Adjusting biaxial strain in the (0001) plane to set the minimum direct gap of Cd2HgF6 (P-3m1)

Target: minimum direct gap of Cd2HgF6 (P-3m1) equal to 1.85 eV, tolerance 0.01 eV. Variable: biaxial strain in the (0001) plane. Method: AM05. Program: VASP. The geometries are those obtained from an earlier relaxation with r2SCAN. Runs are available only at the following settings: -3, -1.5, 0, +1.5 and +3 %.

The initial calculation at 0 % yields 1.89 eV. The value is too high, and the direction of change is not yet known. A second run at +3 % gives 1.99 eV. A straight line through the two most recent results crosses the target at approximately -1.2 %. Calculated at -1.5 %: 1.85 eV. The tolerance is met. No further runs are made.

The following table lists the runs above in the order in which they were made.

```
strain (%)	minimum direct gap (eV)
0	1.89
3	1.99
-1.5	1.85
```